### The transverse speed of sound of crystals that contain tellurium and the search for a target value

This section describes a search among 14 crystals that contain tellurium for a transverse speed of sound of 2.9 km/s, allowing 0.1 km/s. Candidates are calculated one at a time with HSE06 in the unnamed plane-wave code. The following table gives the volume per atom for each candidate. All values come from earlier calculations.

| candidate | structure | volume per atom (Å³) |
|---|---|---|
| MgTe | rock salt | 26.1 |
| Mg6TeSe5 | C2/m | 21.4 |
| ZnTe | R3m | 29.0 |
| Mg2Cd2TeS3 | Cm | 26.3 |
| Al2CdTe4 | P-42m | 32.8 |
| Zn2AlAuTe4 | I-42m | 29.5 |
| NaZn2AlTe4 | I-42m | 31.5 |
| CdTe | R3m | 35.4 |
| Zr2TeSe | Amm2 | 21.6 |
| Mg2Cd2Te3S | Cm | 31.4 |
| Al3CuP2Te2 | P-4m2 | 23.8 |
| Zn2AlAgTe4 | I-42m | 29.9 |
| Ga2CuAgTe3Se | P1 | 27.8 |
| BeCu3Te4 | P-43m | 24.4 |

Among crystals that contain tellurium, a larger volume per atom mostly goes with a lower transverse speed of sound, as earlier results show. This tells us which candidates to try first.

Starting with Ga2CuAgTe3Se, we obtain a transverse speed of sound of 2.0 km/s.

We are below the target, so a crystal with a smaller volume per atom comes next. For Mg6TeSe5, with 21.4 Å³, the value is 3.1 km/s.

The linear estimate from the last two results is a volume per atom of about 22.6 Å³. Among the remaining crystals, Zr2TeSe, with 21.6 Å³, is nearest, and its value is 3.1 km/s.

Too high. Following the rule of thumb, we move to a larger volume per atom and calculate Al3CuP2Te2 (23.8 Å³), which gives 2.9 km/s.

This crystal therefore meets the target of 2.9 km/s within the tolerance, and the search ends after four runs.